# Choosing the pressure for a wanted lattice parameter a of ZnIn2SnO6 (P-6m2)

Aim: find the pressure at which ZnIn2SnO6 (P-6m2) has a lattice parameter a of 3.530 Å, within 0.004 Å, using PBE in VASP. The only available settings are 0, 5, 10 and 15 GPa.

The search starts at 0 GPa, which gives 3.560 Å. Because pressure usually shortens the lattice parameters, a value that is too high points to 5 GPa as the next setting. It gives 3.531 Å. With 3.531 Å at 5 GPa, the target is reached after two runs.